Finding the biaxial strain in the (110) plane at which MgGa2GeN4 (I-4) reaches a chosen volume per atom

Using UPET and PET-MAD-S 1.6, we search for the biaxial strain in the (110) plane at which MgGa2GeN4 (I-4) reaches a volume per atom of 12.05 Å³ within 0.04 Å³. Calculations are available only at the following settings: -1.5, 0, +1.5 and +3 %.

To start, we try -1.5 %, which gives 11.27 Å³.

Physics tells us that stretching a crystal usually gives it more volume. With the current value too low, the search moves to +1.5 %, which gives 11.79 Å³.

Drawing a straight line through the last two points gives an estimate of about +3.0 %. We run the nearest setting, +3 %, and get 12.07 Å³.

That value lies close enough to the target of 12.05 Å³, and the search stops after three runs.